At what strain along [111] under uniaxial stress does the band gap of Si3As4 (P-43m) reach 0.309 eV, within 0.008 eV? We answer this with LDA calculations in ABINIT. The crystal structures had been relaxed beforehand with r2SCAN. Only -4.5, -3, -1.5 and 0 % can be used as settings for the runs.

Starting at 0 %, we obtain 0.369 eV. Starting from an extreme setting gave a value above the target. That leaves only the settings on one side, and -3 % comes next, at 0.254 eV. The last two points, joined by a straight line, meet the target at about -1.6 %. We used -1.5 %, the nearest setting, which gives 0.305 eV. Close enough to 0.309 eV, so the search is complete.